Calculations with LDA in VASP 6.6.1 are used to find the strain along [100] under uniaxial stress at which Mg2SiGeN4 (Pc) has a density of 3.84 g/cm³, to within 0.01 g/cm³. At settings other than -2, -1, 0, +1 and +2 %, no runs could be done.

We start at 0 %, which gives 3.89 g/cm³. Up to this point the value was too high. It is known that stretching a crystal usually lowers its density, so the search moved to +2 % and obtained 3.84 g/cm³. This meets the target within the tolerance, which ended the search.